# Crystals that contain titanium: picking one by its Young's modulus

We search 10 crystals that contain titanium for a Young's modulus of 357.15 GPa, within 10.00 GPa, calculating one candidate at a time with PET-OMat-S in UPET. We know the formation energy of every candidate from earlier calculations. The table shows them.

| candidate | formation energy (eV/atom) |
|---|---|
| TiAl2 (fluorite) | 0.223 |
| TiAlCoNi (P4mm) | −0.522 |
| TiAlCN (P4/mmm) | −0.871 |
| TiWGe (P-62m) | −0.284 |
| Ti4CoNiCu2 (P2_1/m) | −0.199 |
| Ti2GaRh (Pmmm) | −0.592 |
| HfTiTa2Si4 (Pmmm) | −0.349 |
| TiNbC2 (P4/mmm) | −0.728 |
| Ti3CN2 (C2/m) | −1.507 |
| TiTa2C2 (R-3m) | −0.759 |

Here the formation energy helps us. For crystals that contain titanium, earlier results show that a higher formation energy mostly means a lower Young's modulus, so we pick candidates accordingly.

1. We start with Ti2GaRh, and its Young's modulus comes out at 100.99 GPa.
2. Too low. We move to a lower formation energy and take Ti3CN2, whose formation energy is −1.507 eV/atom. It gives 433.27 GPa.
3. Since we're above the target, we try TiTa2C2, with its higher formation energy of −0.759 eV/atom. It gives 339.36 GPa.
4. A straight line through the last two results aims at a formation energy near −0.901 eV/atom. So we run TiAlCN, whose formation energy of −0.871 eV/atom is the closest left, and get 362.08 GPa.

This crystal meets 357.15 GPa, and we need to look no further.